## Finding the strain along [001] under uniaxial stress at which MnIr (P4/mmm) reaches a target volume per atom

In this protocol the strain along [001] under uniaxial stress is varied until the volume per atom of MnIr (P4/mmm), calculated with SevenNet-l3i5 in SevenNet, matches 13.08 Å³ within 0.01 Å³. Within the present set of calculations, the setting can take only the values 0, +0.75, +1.5 and +2.25 %, and values in between are not accessible.

We begin at 0 %, where the calculation yields 12.98 Å³.

As the current result is too low and stretching a crystal usually gives it more volume, the search continues on the side this indicates, with +1.5 %. That run gives 13.07 Å³.

With this value inside the tolerance, the search is complete after two runs.